Which of 12 crystals of three elements has an effective electron mass of 0.77 mₑ, to within 0.02 mₑ? To answer this, the effective electron mass is calculated with PBE in Quantum ESPRESSO 7.5 for one candidate at a time.

For each candidate, the band gap has been determined in earlier calculations. These values are collected below.

\begin{tabular}{lr}
\hline
candidate & band gap (eV) \\
\hline
LaLuS3 (P2\_1/m) & 1.9 \\
Zn3Te2S (Cm) & 0.6 \\
PdPbF4 (I4/mcm) & 0.9 \\
Hf2SN2 (P6\_3/mmc) & 1.0 \\
MgPb2F6 (P-3m1) & 4.6 \\
HfSi2O6 (C2) & 5.1 \\
SnSiO4 (I-4) & 3.2 \\
BaSrO2 (P4/mmm) & 2.3 \\
Hg5PbS6 (Pm) & 0.3 \\
LiGaO2 (P4/mmm) & 0.8 \\
YAl3N4 (Pm-3m) & 1.4 \\
GaBiO3 (cubic perovskite) & 1.3 \\
\hline
\end{tabular}

Previous results for crystals of three elements indicate that the effective electron mass is mostly larger where the band gap is larger. This relation informs the selection.

The first calculation, for SnSiO4, gives an effective electron mass of 0.63 mₑ.

This result is too low, so a crystal with a larger band gap is taken next: MgPb2F6, with a band gap of 4.6 eV. It gives 0.76 mₑ.

The result matches the target of 0.77 mₑ, so this crystal is the one sought.